To find the biaxial strain in the (001) plane that brings the strain normal to the plane of Si2Ge3SnN8 (Imm2) to -1.2 % within 0.2 %, a series of PET-OMat-S calculations was run in UPET. Calculations are, however, available only at -2, -1, +1 and +2 %, so the answer must be drawn from these settings alone.

The first run, at +1 %, gives -0.9 %. Because a crystal that is stretched in a plane usually gets thinner across it, a value that is too high indicates which side of the range to explore. The next run, at +2 %, yields -1.7 %. No setting meets the requirement. The target of -1.2 % lies between the results for +1 % and +2 %, which are neighbouring settings, but neither result is within the tolerance. The closer of the two is +1 %, with -0.9 %. Linear interpolation between them reaches the target at about +1.4 %.